Using VASP 6.6.1 at the PBE+D3(BJ) level, we looked for a crystal among 11 crystals of two elements whose Young's modulus is 81.9 GPa, within 3.0 GPa, one calculation at a time.

For each candidate, the mean nearest-neighbour distance from earlier calculations is as follows:

```
candidate    structure  mean nearest-neighbour distance (Å)
NiTe2        CdI2 type                               2.5757
InBi            P4/nmm                               3.1348
BP         zinc blende                               1.9509
GaP        zinc blende                               2.3578
MoS2               R3m                               2.3987
MgBr2        CdI2 type                               2.6701
NbS2               R3m                               2.4643
InP        zinc blende                               2.5517
PtS2              Pa-3                               2.3963
AlP        zinc blende                               2.3600
HfS2            P6_3mc                               2.5360
```

Among earlier results for crystals of two elements, those with a larger mean nearest-neighbour distance mostly have a lower Young's modulus, which guides the choice here. Starting with BP, we obtain 381.3 GPa. Too high. A larger mean nearest-neighbour distance should help, so MgBr2 (2.6701 Å) comes next, giving 28.6 GPa. A linear estimate from the last two points suggests a mean nearest-neighbour distance near 2.5614 Å. The closest remaining candidate is InP, at 2.5517 Å, giving 81.2 GPa. This crystal matches the target of 81.9 GPa, and the search stops.